Our aim is to find the pressure at which CaTi2PbO6 (P4/mmm) has a volume per atom of 12.03 Å³, within 0.01 Å³. To this end we carry out a series of PET-OMat-S calculations in UPET 0.3.1. Here the choice is limited: a run can be performed at 0, 1.5, 3 and 4.5 GPa, and at no other setting.

The search opens with a run at 0 GPa, which gives 12.13 Å³. To correct a value that is too high, we use the fact that pressure lowers the volume per atom. It points to 3 GPa as the next setting, for which we find 11.93 Å³. By a linear estimate from the last two runs, the target should lie at about 1.5 GPa. The run at 1.5 GPa, the nearest setting available, gives 12.03 Å³. Since this is within the tolerance of the target, the search ends at this point.